Which of 10 crystals of three elements has a band gap of 2.2 eV, within 0.1 eV? Candidates were calculated one at a time using WC in SIESTA.

Values of mean nearest-neighbour distance for all candidates, taken from previous calculations, were as follows.

| candidate | mean nearest-neighbour distance (Å) |
|---|---|
| Ba3AgN (P6_3/mmc) | 2.865 |
| NaTi2O4 (spinel) | 2.030 |
| Ga6AsP5 (C222) | 2.380 |
| Cd4TeSe3 (Cm) | 2.669 |
| Ta2CuAu (Pmmm) | 2.754 |
| MgSnO3 (R-3) | 2.065 |
| HfTiO4 (I-4m2) | 1.980 |
| Ta2NbGe3 (P-3m1) | 2.610 |
| SnPbO3 (R3m) | 2.132 |
| ZrNb5N6 (Cmmm) | 2.190 |

Earlier results for crystals of three elements showed that those with a larger mean nearest-neighbour distance mostly had a smaller band gap. This trend was used to choose the next candidate.

The initial candidate, ZrNb5N6, yielded a band gap of 0.0 eV.

With the result too low, the search moved to a smaller mean nearest-neighbour distance: HfTiO4 (1.980 Å), which gave 2.2 eV.

The requirement was met, and no further crystals were examined.